**Identification of a crystal with a specified density among crystals of space group Cmcm**

From a set of 10 crystals of space group Cmcm, a crystal with a density of 3.6 g/cm³, allowing a deviation of 0.2 g/cm³, is to be found. Each candidate is calculated individually in the unnamed code at the PBE level. For all candidates, the mean atomic mass is available in advance, as listed below.

```
candidate  mean atomic mass (u)
PbSe                      143.1
PbS                       119.6
Sn3Se2S                    91.0
Cr                         52.0
H6C2SO2                     8.6
K3TaO3                     49.5
PbTe                      167.4
Ba                        137.3
SnBi2O5                    77.1
Be2S                       16.7
```

Earlier results for crystals of space group Cmcm show that those with a higher mean atomic mass mostly have a higher density. This is used to guide the choice of candidates. The search starts with PbTe, which gives 7.8 g/cm³. The last result exceeds the target. A candidate with a lower mean atomic mass is therefore calculated: Sn3Se2S (91.0 u), which yields 5.6 g/cm³. Drawing a straight line through the last two points, the target should sit near a mean atomic mass of 21.5 u. Be2S is nearest among those left, with 16.7 u, and comes out at 1.8 g/cm³. A linear estimate from the last two results places the target near a mean atomic mass of 51.9 u. The closest remaining candidate is Cr, at 52.0 u, which yields 7.3 g/cm³. This result is above the target, so a crystal with a lower mean atomic mass is taken next: K3TaO3, whose mean atomic mass is 49.5 u. It gives 3.6 g/cm³. The target is thereby met within the tolerance, and this crystal is taken as the one looked for.